## PtSnSe4 (single layer): solving for the biaxial strain in its plane at a given maximum zone-centre phonon frequency without LO shift

We want the biaxial strain in its plane at which PtSnSe4 (single layer) has a maximum zone-centre phonon frequency without LO shift of 231 cm⁻¹, to within 1 cm⁻¹. The runs use PBEsol in the unnamed code. The available settings are -1, 0, +1 and +2 %. There are no runs at any other setting.

The first calculation, at -1 %, yields 240 cm⁻¹.
We started at one end of the settings and landed too high. So the search continues on the only side left, with 0 %, giving 237 cm⁻¹.
A straight line through the last two runs reaches the target at about +2.0 %. The nearest available setting is +2 %, which gives 231 cm⁻¹.
That meets the target of 231 cm⁻¹ within the tolerance, which ends the search.